For MnZnCdS3 (Imm2), the biaxial strain in the (001) plane is sought at which the in-plane stress comes to -0.51 GPa, with a tolerance of 0.09 GPa. Each run uses PBEsol as implemented in GPAW. The available runs are restricted to the settings -1.5, -0.75, +0.75 and +1.5 %.

The first run, at -1.5 %, gives -0.92 GPa. As the current value is too low and more stretching needs more tensile stress, the search moves to +0.75 %. The result there is 0.43 GPa. The last two results, joined by a straight line, reach the target at roughly -0.82 %. At -0.75 %, the nearest available setting, the result is -0.45 GPa. The value is within the tolerance of the target, so the search stops here, after three runs in total.